The aim is to find, among 11 crystals of space group Fm-3m that contain oxygen, a crystal whose density comes to 6.980 g/cm³ within 0.200 g/cm³. The density of one candidate at a time is calculated with r2SCAN in VASP.

The known mean atomic masses of the candidates are given in the table that follows.

| candidate | mean atomic mass (u) |
|---|---|
| Ba2InOsO6 | 67.6 |
| Na2NbVO6 | 28.6 |
| CaV2O6 | 26.4 |
| Ca6SnPbO2 | 59.8 |
| Sr2CrSnO6 | 44.2 |
| Sr2HfGeO6 | 52.2 |
| KTi2BiO6 | 44.0 |
| Ba2GaOsO6 | 63.1 |
| Ba2YBiO6 | 66.9 |
| Ba2AlOsO6 | 58.8 |
| Sr2FeRuO6 | 42.8 |

Since earlier results for crystals of space group Fm-3m that contain oxygen show that those with a higher mean atomic mass mostly also have a higher density, the mean atomic mass served as a guide in choosing the next candidate. For Ca6SnPbO2, the first crystal tried, the result is 4.378 g/cm³. The result is too low. A crystal with a higher mean atomic mass is chosen next, namely Ba2InOsO6, with 67.6 u, and the calculation gives 7.986 g/cm³. According to a linear estimate based on the last two results, a mean atomic mass of about 65.4 u should meet the target. Of the remaining candidates, Ba2YBiO6 lies closest at 66.9 u, and the calculation returns 6.957 g/cm³. This crystal is therefore the one the search was looking for, found after three runs.